**Solution: picking one of the crystals of space group R3 that contain oxygen with a set density**

Using WC in SIESTA, candidates among 11 crystals of space group R3 that contain oxygen are calculated one by one until one has a density within 0.080 g/cm³ of 6.926 g/cm³.

For all candidates, the mean atomic mass is given below:

| candidate | mean atomic mass (u) |
|---|---|
| HfZn2SnO6 | 52.40 |
| ZrHfCd2O6 | 59.05 |
| ScGa3O6 | 35.01 |
| HfZn2GeO6 | 47.79 |
| Ti2FeRuO6 | 34.86 |
| HfZn2SiO6 | 43.33 |
| GaBi3O6 | 79.27 |
| TiFe2BiO6 | 46.45 |
| TiZn2GeO6 | 34.73 |
| Li2TaNbO6 | 38.37 |
| Zn4CdCoO6 | 44.07 |

To choose the next candidate, use the trend seen earlier for crystals of space group R3 that contain oxygen: those with a higher mean atomic mass mostly have a higher density.

The first candidate is Li2TaNbO6, with a density of 6.023 g/cm³. Too low. Next is HfZn2SnO6, chosen for its higher mean atomic mass of 52.40 u, and it gives 7.573 g/cm³. Next comes TiFe2BiO6, whose mean atomic mass of 46.45 u is nearest to 46.54 u, where a straight line through the last two results reaches the target. It gives 6.654 g/cm³. Drawing a straight line through the last two results gives a mean atomic mass of about 48.21 u for the target. Next, then, is HfZn2GeO6 (47.79 u), with 7.482 g/cm³. Based on the results so far and the search rule, the mean atomic mass of the wanted crystal should lie between 46.45 u and 47.79 u. None of the untried candidates has a value there, so the search stops without a result. The closest value, 6.654 g/cm³, belongs to TiFe2BiO6.